This section searches 14 crystals that contain zinc for a crystal with an effective electron mass of 0.309 mₑ, to within 0.010 mₑ. Each candidate in turn is calculated in SIESTA with PBEsol. Geometries were taken from an earlier relaxation with r2SCAN. As a starting point, the minimum direct gap of each candidate is taken from earlier calculations and shown in the table.

```
candidate     structure  minimum direct gap (eV)
Zn5TeSeS3          Imm2                      1.3
MgZn7Se2S6         P3m1                      1.7
Mg6ZnO7            R-3m                      3.6
Zn4PbTe4Se          R3m                      0.7
Mg4ZnO5            C2/m                      4.0
NaZnBO3            C2/c                      3.1
Mg5ZnO6            P31m                      2.9
ZnCd4Se2S3          R3m                      0.6
MgZnCd2Te4           Pm                      1.0
Mg3Zn2O5           R-3m                      2.9
Zn2Si2SbAsP2         P1                      0.8
MgZnGa2In2O8         Pm                      1.7
Zn8Te7Se           Pmm2                      1.1
MgZn4O5           I-4m2                      1.2
```

Earlier results for crystals that contain zinc show that those with a larger minimum direct gap mostly have a larger effective electron mass. This trend guides the choice of candidates.

A first calculation, for Mg6ZnO7, yields an effective electron mass of 0.408 mₑ. With the last value too high, Mg5ZnO6 is taken next, as its minimum direct gap (2.9 eV) is smaller. The calculation yields 0.315 mₑ. The crystal sought is therefore this one, found within the tolerance of the target after two runs.